# Dependence of the minimum direct gap of C (diamond) on biaxial strain in the (001) plane

Calculations with PBE+D3 in CP2K are used to identify the biaxial strain in the (001) plane that brings the minimum direct gap of C (diamond) to 5.54 eV, within 0.01 eV. For this purpose, computations are limited to the values -3, -2, -1 and 0 %.

An initial calculation at 0 % yields 5.61 eV.
Because the initial run employed an extreme setting and its result exceeded the target, the search can continue in one direction only. The setting -2 % is taken next and yields 5.47 eV.
A straight line through the last two runs reaches the target at about -1.0 %. The nearest available setting is -1 %, which gives 5.54 eV.
This value lies within the tolerance, and the search concludes.